We want to find the strain along [100] under uniaxial stress that brings the density of states near the Fermi level of MnFeNiPt (Pmmm) to 1.11 states/eV per atom, within 0.01 states/eV per atom. The density of states near the Fermi level is calculated with PBE, using FLEUR. Runs are possible at -3, -1.5, 0, +1.5 and +3 % and at no other setting.

We start at 0 %, which gives 1.09 states/eV per atom. The result is too low. To see which way to move, a second run is made at −3 %, giving 1.05 states/eV per atom. From the last two runs, a linear estimate places the target near +1.5 %. The run at +1.5 %, the nearest available setting, gives 1.11 states/eV per atom. This meets the tolerance, and no further runs are needed.